Crystals of space group C2/m screened for formation energy

We look for a formation energy of -2.818 eV/atom, within 0.100 eV/atom, among 14 crystals of space group C2/m. Each candidate gets its own BLYP calculation in SIESTA.

Below are the candidates with their volume per atom, taken from earlier calculations.

```
candidate  volume per atom (Å³)
CaV2O6                    15.67
Co3Cu                     11.63
IrRu3O8                   11.12
V2CuO6                    13.42
Sc2C3N6                   11.59
Li2AgH3                    9.44
ZrHfW2C4                  11.93
ZrAlW2C4                  11.30
Y2C3N6                    13.51
Co3Pd                     12.81
V2CdO6                    15.14
ZrNbW2C4                  11.74
ZrTiW2C4                  11.45
Sc4AlInN6                 11.72
```

We rely on a trend seen in crystals of space group C2/m. There, the formation energy is mostly lower when the volume per atom is larger. The trend applies only to crystals of space group C2/m. The first candidate is ZrHfW2C4. Its formation energy comes out at -0.567 eV/atom. Above target. We move to a larger volume per atom and calculate V2CdO6, at 15.14 Å³. This gives -2.331 eV/atom. This is too high. The next candidate should have a larger volume per atom. CaV2O6, at 15.67 Å³, gives -2.885 eV/atom. This is within the tolerance. The search is complete.